**Which of the crystals of space group Cm that contain nitrogen has the wanted formation energy**

Which of 11 crystals of space group Cm that contain nitrogen has a formation energy of −1.0232 eV/atom, within 0.0500 eV/atom? Candidates are calculated one at a time with PBEsol in Quantum ESPRESSO.

The table below collects the mean nearest-neighbour distance of each candidate, known from previous calculations.

```
candidate   mean nearest-neighbour distance (Å)
HfWN2                                     2.190
WMoP3N                                    2.046
InB5N6                                    1.540
Y3Sc2AlN6                                 2.228
Ta2W2CN3                                  1.965
Sc4GaInN6                                 2.192
Al2InB3N6                                 1.673
Sc2AlIn3N6                                2.015
SiGeN2O                                   1.712
TaNb2N3                                   2.209
Zr4HfNbN6                                 2.238
```

Previous data on crystals of space group Cm that contain nitrogen link a larger mean nearest-neighbour distance to a lower formation energy in most cases, and that steers which candidate comes next. Starting with Sc4GaInN6, the result is −1.3621 eV/atom. With the value too low, Sc2AlIn3N6 comes next for its smaller mean nearest-neighbour distance of 2.015 Å, and it gives −0.8024 eV/atom. A linear estimate from the last two results places the target near a mean nearest-neighbour distance of 2.085 Å. The closest remaining candidate is WMoP3N (2.046 Å), which gives −0.3899 eV/atom. This goes the wrong way, with WMoP3N further from the target than the previous candidate. More than mean nearest-neighbour distance matters here, and the search carries on. With the value too high, HfWN2 comes next for its larger mean nearest-neighbour distance of 2.190 Å, and it gives −1.0092 eV/atom. That matches the target within tolerance, and the search ends with this crystal.